Finding a wanted elastic constant C13 among crystals of space group I4/mmm that contain bismuth

We search 10 crystals of space group I4/mmm that contain bismuth for an elastic constant C13 of 15 GPa within 2 GPa, computing one candidate at a time with PET-OMAD-S in UPET.

For each candidate we already know the formation energy from previous calculations, as the table shows.

```
candidate   formation energy (eV/atom)
Zr4Bi4C                          0.222
Bi4Sb                            0.095
SrSnBi2                         -0.451
AlTl5Bi6                         0.032
Sr2Bi                           -0.801
CaLaBi                          -0.717
BaCaPd4Bi4                      -0.436
K5Ca2Bi3                        -0.552
La2Bi                           -0.718
Ca2Bi                           -0.810
```

Among crystals of space group I4/mmm that contain bismuth, those with a higher formation energy mostly have a higher elastic constant C13 in earlier results, and this guides our choice. First you compute Bi4Sb and get 56 GPa. The result lies above the target. You move to a lower formation energy and pick Ca2Bi (-0.810 eV/atom), which yields 15 GPa. That matches the target of 15 GPa, and the search ends after two runs.